### Density of states near the Fermi level across a set of crystals that contain nickel

This section looks for a density of states near the Fermi level of 0.469 states/eV per atom, to within 0.020 states/eV per atom, among 12 crystals that contain nickel. The density of states near the Fermi level of each candidate is computed separately with rMS-RPBEl in VASP 6.6.1. The structures used here had been relaxed with PBEsol in a previous step. For all candidates, the mean atomic mass is known in advance:

| candidate | structure | mean atomic mass (u) |
|---|---|---|
| MnAlNiRh | Pmmm | 60.9 |
| SrTaNiAs2 | I-4m2 | 95.4 |
| SrMnNiAs2 | I-4m2 | 70.2 |
| SrNiWAs2 | I-4m2 | 96.0 |
| Ni2Pd | CdI2 type | 74.6 |
| MnAlNiIr | Pmmm | 83.2 |
| Zr2TiNiSi4 | Pm | 50.2 |
| MnAlNiAu | Pmmm | 84.4 |
| SrVNiAs2 | I-4m2 | 69.4 |
| Co2NiRh | Pmm2 | 69.9 |
| SrTiNiAs2 | I-4m2 | 68.8 |
| FeCoNiPt | Pmmm | 92.1 |

Since earlier results for crystals that contain nickel mostly pair a higher mean atomic mass with a higher density of states near the Fermi level, the candidates are chosen accordingly.

The search begins with Ni2Pd. Its density of states near the Fermi level is 1.203 states/eV per atom. The value is too high, so we turn to Zr2TiNiSi4, whose mean atomic mass is lower at 50.2 u. Its result is 0.463 states/eV per atom. This result lies within the tolerance, so this crystal is the one looked for.